### Search over biaxial strain in the (0001) plane for a target in-plane stress in Ga4InSb4As (R3m)

This record follows a search for the biaxial strain in the (0001) plane that brings the in-plane stress of Ga4InSb4As (R3m) to -2.082 GPa, within 0.200 GPa. All runs used PET-OMat-S in UPET. Results can be looked up for the settings -2, -1, +1 and +2 %, but not for any intermediate setting.

We start at -1 %, which gives -0.959 GPa.

We know that more stretching needs more tensile stress. With the value too high, the next run uses -2 % and gives -2.000 GPa.

With this result the target of -2.082 GPa is met, and the search ends.